Here the lattice parameter a of InSe (rock salt) should come out at 5.407 Å, within 0.020 Å. The unknown is the share of In replaced by Al. We search for it with PBEsol runs in the unnamed code. Bear in mind that the runs are limited to 0, 25, 50, 75 and 100 %.

A first calculation at 50 % gives 5.632 Å. That is too high. A second point is needed to see the trend. At 0 % the value is 5.815 Å.

That step went the wrong way. We turn back and try 100 %, on the other side. It gives 5.404 Å. This is within the tolerance, so the search ends.